Finding the biaxial strain in the (001) plane that gives K3SbO4 (P-43n) a chosen mean nearest-neighbour distance

The aim is to find the biaxial strain in the (001) plane at which the mean nearest-neighbour distance of K3SbO4 (P-43n) reaches 2.19 Å, within 0.01 Å. Calculations with PBEsol in VASP answer this. The search is restricted to -4.5, -3, -1.5 and 0 %, since runs are possible at these settings alone.

A first calculation is made at -1.5 %. It yields 2.17 Å. The value obtained so far was too low. It is known that stretching a crystal usually moves its atoms apart. The next run therefore used 0 %, on the side this points to. It gave 2.19 Å. This value is within the tolerance. The search ends after two runs.